Finding the biaxial strain in the (001) plane that gives TiSi (Pnma) a target density

Here we search for the biaxial strain in the (001) plane that brings the density of TiSi (Pnma) to 4.127 g/cm³ within 0.010 g/cm³, using r2SCAN in VASP. Only 0, +1.2, +2.4 and +3.6 % can be chosen as settings for a run.

We start at +3.6 % and obtain 4.054 g/cm³. So far the result is too low. We know that stretching a crystal usually lowers its density, and this tells us which side to move to. The next setting is +2.4 %, and it gives 4.123 g/cm³. That is close enough. The setting we were looking for is +2.4 %, with 4.123 g/cm³, found in two runs.